I search for the thickness of a film with (111) faces that brings the ionisation energy of Mg2Ge (antifluorite) to 3.617 eV ± 0.007 eV, calculating with HSE06+D3(BJ) in VASP. The geometries come from an earlier relaxation with PBEsol. I can run calculations only at the following settings: 7.3, 11, 14.7 and 18.4 Å.

Starting at 14.7 Å, I get 3.489 eV.

The value is below the target. To find the direction, I run a second point at 18.4 Å, which gives 3.482 eV.

Since the last step went the wrong way, the next run is at 11 Å. The result is 3.523 eV.

The last step went the right way but not far enough, so I go on to 7.3 Å. It gives 3.613 eV.

It matches the target of 3.617 eV within the tolerance. Search complete.